Control of the density of VAl3O6 (R3) by the biaxial strain in the (0001) plane

Using PET-OMat-S in UPET 0.3.1, we determine the biaxial strain in the (0001) plane at which VAl3O6 (R3) attains a density of 4.205 g/cm³, to within 0.009 g/cm³. We compute this quantity only at -3, -2, -1 and 0 %.

A first calculation at 0 % gives 4.089 g/cm³. With the current value too low, we turn to −1 %, because stretching a crystal usually lowers its density. This run yields 4.145 g/cm³.

The straight line through the two most recent points crosses the target at roughly −2.1 %. Running at −2 %, as close as the settings allow, gives 4.202 g/cm³. This run satisfies the tolerance and completes the search.

The runs appear below in the sequence in which we performed them.

```
strain (%)  density (g/cm³)
0                     4.089
−1                    4.145
−2                    4.202
```